Our target is a minimum direct gap of 1.642 eV for Li2NbBiO6 (R-3), within 0.020 eV. We vary the biaxial strain in the (0001) plane and calculate each setting with r2SCAN in VASP. The calculations start from crystal structures that PBE has already relaxed. The answer has to come from a fixed set of settings, because runs are possible only at 0, +1.5, +3 and +4.5 %.

We begin at +4.5 %, which gives 1.319 eV. Our first choice is the setting at one end of the range, and the result is too low. Only one side is left to search. We continue with +1.5 %, which gives 1.636 eV. We are now within the tolerance, so no further run is needed. The search takes two runs in total.